At which biaxial strain in the (001) plane does the mean nearest-neighbour distance of Ba2SrHfTi2O9 (Cmmm) reach 2.142 Å, within 0.002 Å? This is answered with MACE-MPA-0 calculations in MACE 0.3.16. Possible runs are restricted to the settings -2, -1, 0, +1 and +2 %.

The first run, at 0 %, gives 2.166 Å.

So far the result is too high. From physics we know that stretching a crystal usually moves its atoms apart. Following that, the next run is at -2 %, which gives 2.143 Å. That is close enough to the target 2.142 Å, and the search ends after two runs.